## Sc2ZrPbO6 (R32): choice of pressure for a target change in volume per atom

The target is a change in volume per atom of -2.56 % for Sc2ZrPbO6 (R32), with a tolerance of 0.30 %. The setting varied is pressure. Each run is a PBEsol calculation in VASP 6.6.1. Calculations can be run at 4, 8, 12 and 16 GPa and at no other settings.

First run: -5.02 % at 8 GPa. This is too low. One run does not show which way to go, so a second run is made at 16 GPa. It gives -8.92 %. The last two points, joined by a straight line, meet the target at about 3.0 GPa. The closest setting on offer is 4 GPa. There the value is -2.69 %. The search ends here, after three runs. The result is within the tolerance.